I wanted the biaxial strain in the (100) plane at which TiO2 (P4_2/mnm) has a band gap of 4.529 eV, to within 0.008 eV. To find it, I ran r2SCAN0 in VASP 6.6.1. The crystal structures were relaxed with PBEsol before these calculations. The only settings available for runs are -2.4, -1.2, 0, +1.2 and +2.4 %.

First run: 0 %, result 4.382 eV. Too low so far. With only one point the direction is unclear, so the second run is at -2.4 %, giving 4.525 eV. That is within the tolerance, so the search ends here.